## A crystal with a chosen shear modulus among crystals that contain lead

Among 8 crystals that contain lead, we look for a crystal whose shear modulus equals 69 GPa within 3 GPa. Each candidate is calculated in turn with LDA in VASP. The table below lists the formation energy of each candidate from earlier calculations.

| candidate | formation energy (eV/atom) |
|---|---|
| Cs2SnPbI6 (Pmc2_1) | −1.30 |
| Na3Pb2 (Cmmm) | −0.15 |
| Ca2ZrPbO6 (P4/mmm) | −2.67 |
| CdPbTeSe (R3m) | −0.38 |
| Ba2ZrPbO6 (P4/mmm) | −2.89 |
| Sr2ZrPbO6 (P4/mmm) | −2.83 |
| CsPbBr2Cl (P4/mmm) | −1.55 |
| Pb2SeS (P4/mmm) | −0.56 |

In earlier results for crystals that contain lead, the shear modulus is mostly lower where the formation energy is higher. This guides which candidate we examine next.

A first calculation for Pb2SeS gives 33 GPa.

Since the result is too low, the next candidate has a lower formation energy. For CsPbBr2Cl (−1.55 eV/atom), we obtain 10 GPa.

Contrary to the rule of thumb, CsPbBr2Cl lands further from the target, which shows that formation energy is not all that counts. The search goes on. Being below the target, this points to a crystal with a lower formation energy, and Ba2ZrPbO6, at −2.89 eV/atom, yields 86 GPa.

A linear estimate from the last two points suggests a formation energy near −2.59 eV/atom. The closest remaining candidate is Ca2ZrPbO6, at −2.67 eV/atom, giving 71 GPa.

This crystal therefore matches the target of 69 GPa, and the search stops after four runs.